# Finding a crystal with a given minimum direct gap among crystals that contain caesium

The task was to identify, among 9 crystals that contain caesium, a crystal with a minimum direct gap of 1.814 eV ± 0.100 eV. I calculated candidates one by one using r2SCAN in VASP 6.6.1. For each candidate, the formation energy from earlier calculations is as follows.

| candidate | formation energy (eV/atom) |
|---|---|
| CsSr2AsCl2 (P-6m2) | -1.94 |
| Cs2SrV4O12 (P4/mmm) | -2.72 |
| Cs2Ca2Br3Cl3 (Pmm2) | -2.48 |
| CsCl (rock salt) | -2.23 |
| Cs3LuBr6 (Fm-3m) | -2.18 |
| CsAu3Te2 (P-3m1) | -0.46 |
| Cs3YBr6 (Fm-3m) | -2.20 |
| CsYHgSe3 (Cmcm) | -1.46 |
| CsKH2F4 (I422) | -2.40 |

Earlier results for crystals that contain caesium show that those with a higher formation energy mostly have a smaller minimum direct gap. I use this to guide the choice.

I started with CsCl and obtained 5.491 eV. Since the value exceeds the target, I took CsYHgSe3, whose formation energy is higher at -1.46 eV/atom. The result was 1.841 eV. With this result inside the tolerance, I have found the crystal, after two runs.